For HfSi3C4 (P3m1), the pressure giving a volume per atom of 12.43 Å³, to within 0.02 Å³, was sought through a series of calculations with GFN1-xTB in tblite 0.8.0. Calculations could be carried out only at 0, 1.5, 3 and 6 GPa.

A first calculation at 0 GPa yielded 12.55 Å³. The result up to this point was too high. Because pressure lowers the volume per atom, the setting was changed to 3 GPa. This gave 12.33 Å³.

A straight line through the last two runs reached the target at about 1.6 GPa. The nearest available setting, 1.5 GPa, gave 12.43 Å³. At 1.5 GPa the value of 12.43 Å³ met the target, and the search ended after three runs.